The search is for a crystal among 10 crystals that contain yttrium whose effective electron mass is 0.64 mₑ, within 0.02 mₑ. Candidates are calculated one at a time with PBE in the unnamed plane-wave code.

The band gap of every candidate is known from previous calculations and is collected in the following table.

```
candidate,structure,band gap (eV)
YGa2InN4,Cm,0.6
YAl3In2N6,P3m1,1.2
LaYAl2O6,Imm2,4.2
YGa5N6,P3m1,1.5
YGaIn2O6,P-6m2,1.3
Y3ScAl2N6,C2,0.7
LuYAl2O6,P-3m1,3.5
YGaN2,P-4m2,0.4
YGa3O6,R3,2.7
Y2Sc2AlIn3N8,P2,1.1
```

The choice of candidates rests on earlier results for crystals that contain yttrium: in these, a larger band gap usually comes with a larger effective electron mass.

LaYAl2O6 is taken first, with a result of 0.85 mₑ. Since the value is too high, YGa3O6 is chosen next for its smaller band gap of 2.7 eV. It yields 0.28 mₑ. A straight line through the last two results puts the target at a band gap of about 3.6 eV. Among the crystals left, LuYAl2O6 comes nearest, with 3.5 eV, and it gives 0.38 mₑ. Across three runs, the search narrowed the band gap of the wanted crystal to the interval from 3.5 eV to 4.2 eV, as the results and the guiding rule require. The candidate list holds no untried crystal in that interval, and the search ends without a result. The closest value obtained was that of LaYAl2O6, 0.85 mₑ.